The target was a band gap of 1.80 eV for TiO2 (P4_2/mnm), within 0.01 eV, reached by varying the strain along [001] under uniaxial stress. The calculations used revPBE in Elk. The crystal structures had been relaxed with PBE before these calculations. Runs were possible only at -1.2, 0, +1.2 and +2.4 %.

The search started at 0 %, which gave 1.86 eV. One run above the target left the direction open, so the next was made at +1.2 %. It gave 1.83 eV. From a straight line through the last two points, the target lay at about +2.4 %. A run at the nearest available setting, +2.4 %, returned 1.80 eV. That met the target of 1.80 eV within the tolerance, which closed the search.